Among 11 crystals that contain tungsten, is there one whose formation energy comes to -0.357 eV/atom, within 0.040 eV/atom? The formation energy of each candidate is worked out in turn, using PET-OMat-S in UPET. Previous calculations supply the mean nearest-neighbour distance of all the candidates, gathered in the table below.

| candidate | mean nearest-neighbour distance (Å) |
|---|---|
| CdW6SiSe6 (P-6) | 2.695 |
| TaNb2Al2W3 (C2) | 2.617 |
| NbW2Si6 (C222) | 2.562 |
| TaNb2WP4 (Amm2) | 2.508 |
| Al2W3MoN6 (Cm) | 2.074 |
| ZrTa2CrW2 (C2/m) | 2.724 |
| Ag5W3 (Im-3m) | 2.803 |
| Ti2TaAl2W3 (C2) | 2.585 |
| Ta5W2C7 (R-3m) | 2.209 |
| Ta4WMoC2N4 (Cm) | 2.220 |
| HfW5N6 (P-6m2) | 2.177 |

Earlier results for crystals that contain tungsten show that those with a larger mean nearest-neighbour distance mostly have a higher formation energy as well, which helps to guide the choice. The first candidate is ZrTa2CrW2, with a formation energy of 0.159 eV/atom. Since the value is above the target, a crystal with a smaller mean nearest-neighbour distance comes next. TaNb2WP4, whose mean nearest-neighbour distance is 2.508 Å, yields -0.824 eV/atom. From the last two results, the linear estimate is a mean nearest-neighbour distance of about 2.611 Å. TaNb2Al2W3 comes nearest among those not yet tried, with 2.617 Å, and gives -0.099 eV/atom. A linear estimate from the two latest results places the target at about 2.578 Å in mean nearest-neighbour distance. Ti2TaAl2W3, at 2.585 Å, is the closest remaining candidate, giving -0.145 eV/atom. To bring the value down, the next choice has a smaller mean nearest-neighbour distance: NbW2Si6, at 2.562 Å, giving -0.361 eV/atom. This crystal is the one the search set out to find.